The band gap of AlGa2N3 (P3m1) is calculated at several values of pressure with PBEsol in VASP, until it reaches 2.519 eV to within 0.020 eV. Results can only be obtained for 0, 3, 6, 9 and 12 GPa.

Starting at 0 GPa, the result is 2.341 eV. With the first result too low at an end of the range, only one side of the settings was left to try. Setting 3 GPa came next and yielded 2.436 eV. A straight line through the last two runs reaches the target at about 5.6 GPa. The nearest available setting is 6 GPa, which gives 2.526 eV. As this is within the tolerance around the target, the search ends.

The runs discussed, in the order in which they were done:

| pressure (GPa) | band gap (eV) |
|---|---|
| 0 | 2.341 |
| 3 | 2.436 |
| 6 | 2.526 |